The task is to find, among 13 films that contain gallium, a crystal with a minimum direct gap of 2.03 eV, within 0.06 eV. We calculate the minimum direct gap for one candidate after another, with PBE in VASP 6.6.1.

The table below summarizes the mean nearest-neighbour distance of each candidate, taken from earlier calculations.

| candidate | crystal structure | film | mean nearest-neighbour distance (Å) |
|---|---|---|---|
| GaCuSe2(110) | I-42d | 8.0 Å | 2.3886 |
| Al2Ga3Sb5(11-20) | R3m | 4.4 Å | 2.6451 |
| AlGa2In2P5(11-20) | R3m | 6.0 Å | 2.4159 |
| GaIn2AsP2(100) | Imm2 | 6.2 Å | 2.4612 |
| AlGaIn2Sb4(010) | Cm | 9.1 Å | 2.7335 |
| MgScGaO4(11-20) | R3m | 5.0 Å | 1.9428 |
| GaP(110) | zinc blende | 9.7 Å | 2.3624 |
| Al2GaAsP2(010) | Imm2 | 7.9 Å | 2.3727 |
| Ga2SbP(100) | Pmn2_1 | 6.2 Å | 2.4403 |
| AlGaAsN(11-20) | R3m | 3.6 Å | 1.9826 |
| Ga4SbAsP2(100) | – | 8 Å, Sb at the surface | 2.3976 |
| Al2GaAs3(010) | – | 12 Å, As at the surface | 2.4682 |
| GaAlN2(100) | – | 10 Å, Al at the surface | 1.8713 |

Earlier results for films that contain gallium show that those with a larger mean nearest-neighbour distance mostly have a smaller minimum direct gap. We use this to guide the choice of candidates.

We begin with Ga2SbP(100), which gives 0.96 eV.

Since the value is too low, the next candidate should have a smaller mean nearest-neighbour distance. We take MgScGaO4(11-20), with 1.9428 Å, which gives 2.99 eV.

That lies above the target, so we look for a larger mean nearest-neighbour distance. The choice is GaP(110), whose mean nearest-neighbour distance is 2.3624 Å, and the result is 1.71 eV.

That lies below the target, so we look for a smaller mean nearest-neighbour distance. The choice is AlGaAsN(11-20), whose mean nearest-neighbour distance is 1.9826 Å, and the result is 2.22 eV.

At this point the search has found no crystal that fits. The wanted mean nearest-neighbour distance should lie between 1.9826 Å and 2.3624 Å, as the results and the guiding rule indicate, and no candidate left to try lies in that range. Across four runs, the closest value was 2.22 eV, for AlGaAsN(11-20).